# Finding the share of Ge replaced by Si that gives Ge (P4_32_12) a chosen band gap

Below, the share of Ge replaced by Si is varied for Ge (P4_32_12) until its band gap lies within 0.040 eV of 1.420 eV. The calculations were done in the unnamed plane-wave code with r2SCAN. Keep in mind that runs exist for 0, 33.3, 50, 75 and 100 % only.

At 33.3 %, the first run gives 1.071 eV. Too low. Since one point says nothing about the direction, we make a second run at 50 %, which gives 1.143 eV. The last step went the right way but not far enough, so the next run is at 100 %, further on. It gives 1.420 eV. The result lies within the tolerance, and no further runs are needed.